Finding a crystal with a chosen effective hole mass among crystals of 5 elements

Which of these 10 crystals of 5 elements has an effective hole mass of 2.7 mₑ, within 0.1 mₑ? We calculate the effective hole mass for one candidate at a time, using r2SCAN in VASP. Keep in mind that the structures were first relaxed with PBE, and only then were the values calculated with another method. Here is the band gap for each candidate, as found in earlier calculations:

| candidate | structure | band gap (eV) |
|---|---|---|
| MgZnCd6Se5S3 | Cm | 1.32 |
| K8Ag2Au2Bi3Sb | Cm | 1.29 |
| Hf4Ti2SiGeO16 | Pmmm | 1.89 |
| CsRbScInF6 | F-43m | 4.36 |
| Na2AlInSi4O12 | C2 | 4.93 |
| SrCaWMoO8 | I-4 | 4.07 |
| Li2Pt4BiAsO8 | P4mm | 0.81 |
| ZrHfTi2Pb4O12 | Imm2 | 2.68 |
| Mg3Sn2PbSe3S3 | Cm | 0.81 |
| Al2In2SbAsP2 | Pmm2 | 0.96 |

Earlier results tell us something useful about crystals of 5 elements: when the band gap is larger, the effective hole mass is mostly larger as well. This guides which candidate we pick.

First we calculate K8Ag2Au2Bi3Sb and get an effective hole mass of 1.2 mₑ. The value is below the target. We move to a larger band gap and pick SrCaWMoO8, with 4.07 eV, which gives 2.5 mₑ. If we draw a straight line through the last two results, the target falls at a band gap of about 4.50 eV. The closest remaining candidate is CsRbScInF6 (4.36 eV), which gives 1.3 mₑ. This time the rule of thumb did not work: the result for CsRbScInF6 moved away from the target. Other things besides the band gap matter, and the search goes on. We are below the target, which points to a larger band gap. The next candidate is Na2AlInSi4O12, with a band gap of 4.93 eV, and it gives 2.7 mₑ. So this is the crystal we were looking for, and the search stops here after four runs.